To identify, among 9 crystals of space group I4/mmm, a crystal with a basal-plane phonon-limited resistivity at 300 K of 16.06 μΩ cm to within 0.90 μΩ cm, PBEsol calculations in the unnamed code are carried out for one candidate after another. The Drude plasma energy of every candidate is already known from previous calculations. The values are as follows.

| candidate | Drude plasma energy (eV) |
|---|---|
| Al4CuW | 4.413 |
| InAu2 | 8.198 |
| TaNi2Si2 | 4.014 |
| In | 10.564 |
| Al4CuMo | 4.279 |
| Nb2Mo | 7.803 |
| NbNi2Si2 | 3.619 |
| AlCuPt2 | 6.805 |
| Au2Sn | 7.289 |

Which candidate to try is decided with reference to crystals of space group I4/mmm, for which earlier work shows that a higher Drude plasma energy is mostly accompanied by a lower basal-plane phonon-limited resistivity at 300 K. The first candidate is Al4CuMo, whose basal-plane phonon-limited resistivity at 300 K comes out at 10.88 μΩ cm. As the result falls short of the target, the next candidate should have a lower Drude plasma energy. NbNi2Si2, with 3.619 eV, yields 34.10 μΩ cm. A linear estimate places the target at a Drude plasma energy of about 4.132 eV, and the remaining candidate nearest to it is TaNi2Si2, whose Drude plasma energy is 4.014 eV. Its result is 30.16 μΩ cm. The search therefore closes here. For the wanted crystal, the evidence gathered thus far and the guiding rule indicate a Drude plasma energy somewhere between 4.014 eV and 4.279 eV, and no remaining candidate has one in that interval. The nearest value obtained was 10.88 μΩ cm, for Al4CuMo.